### Search among crystals of space group I4/mmm for a target shear modulus

Which of 10 crystals of space group I4/mmm has a shear modulus of 32.83 GPa, within 4.00 GPa? Candidates were calculated one at a time with PET-OMat-S in UPET.

The table below lists the mean nearest-neighbour distance of each candidate, taken from earlier calculations.

| candidate | mean nearest-neighbour distance (Å) |
|---|---|
| Al3Co4 | 2.4538 |
| Mg4Cd2P2ICl5 | 2.6057 |
| Fe14CoNiN4 | 2.0471 |
| ZrHf3N4 | 2.2603 |
| Co2NiAg | 2.5630 |
| CaMnSb2 | 2.9139 |
| Co3Pd2Pt2 | 2.5830 |
| Ag5Pd3 | 2.8619 |
| Ta2Nb3CN4 | 2.1853 |
| Mn2NiPd | 2.6288 |

The choice was guided by earlier results for crystals of space group I4/mmm, in which a larger mean nearest-neighbour distance mostly went with a lower shear modulus.

1. Co2NiAg came first and gave a shear modulus of 51.18 GPa.
2. The value was above the target. A larger mean nearest-neighbour distance was needed, and Mn2NiPd, at 2.6288 Å, gave 44.47 GPa.
3. Too high, so the search moved to a larger mean nearest-neighbour distance, choosing Ag5Pd3 at 2.8619 Å. It gave 35.32 GPa.

The crystal sought had been found, after three runs.